The aim is to find which of 10 crystals of space group I-4m2 has a formation energy of -0.55 eV/atom, to within 0.10 eV/atom. The formation energy is calculated with PBEsol in VASP, one candidate at a time.

Previous calculations give the volume per atom for each of the candidates. These values are set out in the table that follows.

| candidate | volume per atom (Å³) |
|---|---|
| Al3Ga4As6P | 22.42 |
| ZrTiO4 | 12.77 |
| Zr2Al3Ga3 | 16.75 |
| ZrHfSiGeO8 | 11.30 |
| Ga2InP3 | 21.76 |
| Lu2H2C | 19.29 |
| GeSb2Te2S2 | 25.72 |
| CaCoNiGe2 | 15.89 |
| Al2BAs2P | 18.87 |
| Li2PdPbO4 | 11.03 |

In earlier results for crystals of space group I-4m2, a higher formation energy was mostly found where the volume per atom was larger. This relation, limited to crystals of space group I-4m2, is used to select candidates.

For Al3Ga4As6P, the first candidate, the formation energy comes out at -0.38 eV/atom. Since the result exceeds the target, Ga2InP3 is chosen next for its smaller volume per atom of 21.76 Å³. Its value is -0.32 eV/atom. The result for Ga2InP3 moved away from the target, against the rule of thumb, so volume per atom is not all that counts. The search continues. Since the result exceeds the target, Lu2H2C is chosen next for its smaller volume per atom of 19.29 Å³. Its value is -0.17 eV/atom. This goes against the rule of thumb: Lu2H2C lies further from the target, showing that volume per atom is not the whole story. The search goes on. Since the result exceeds the target, Zr2Al3Ga3 is chosen next for its smaller volume per atom of 16.75 Å³. Its value is -0.53 eV/atom. The search therefore ends here, after four runs, with this crystal as the answer.